### Finding the pressure that gives Zr2HfGeO8 (P-4m2) the wanted mean nearest-neighbour distance

We want to find the pressure at which Zr2HfGeO8 (P-4m2) has a mean nearest-neighbour distance of 2.0125 Å, within 0.0006 Å. The runs are done with PBE in VASP. Keep in mind that calculations are available only at 0, 2.5, 5 and 10 GPa, so the answer has to be one of these settings.

We start at 0 GPa and obtain 2.0180 Å. So far the result is too high. Recall that pressure usually brings the atoms closer together. Following that, we try 5 GPa next and obtain 2.0122 Å. This is within the tolerance, so the search stops here.